This section describes a search for the biaxial strain in the (0001) plane that brings the band gap of MnSbS3 (R-3) to 0.34 eV, within a tolerance of 0.01 eV. All runs used vdW-DF-C09 in SIESTA. We did not relax the structures again. They had already been relaxed with rVV10. Runs could be performed only at -2.4, -1.6, -0.8 and 0 %.

The search begins at 0 %, with a result of 0.22 eV.
Because the first run was made at an extreme setting and its value came out too low, the search can move in one direction only. With −1.6 %, the result is 0.31 eV.
A straight line through the last two runs reaches the target at about −2.13 %. The nearest available setting is −2.4 %, which gives 0.34 eV.
This is within the tolerance, so the search is complete.

To make the procedure easier to follow, the runs described above are listed here in the order they were made.

| strain (%) | band gap (eV) |
|---|---|
| 0 | 0.22 |
| −1.6 | 0.31 |
| −2.4 | 0.34 |